The question for HfTa2Nb2C5 (Cm) is at which biaxial strain in the (001) plane its mean nearest-neighbour distance reaches 2.210 Å, within 0.001 Å. I am answering it with PET-OMAD-S calculations in UPET. Runs are possible only at -0.8, 0, +0.8 and +1.6 %, so the answer has to come from these settings.

My first calculation was at 0 %. The result is 2.215 Å.

The value so far was too high. Since stretching a crystal usually moves its atoms apart, I moved to -0.8 %, on the side this points to, and obtained 2.210 Å.

With that, the target of 2.210 Å is met within the tolerance, after two runs in total.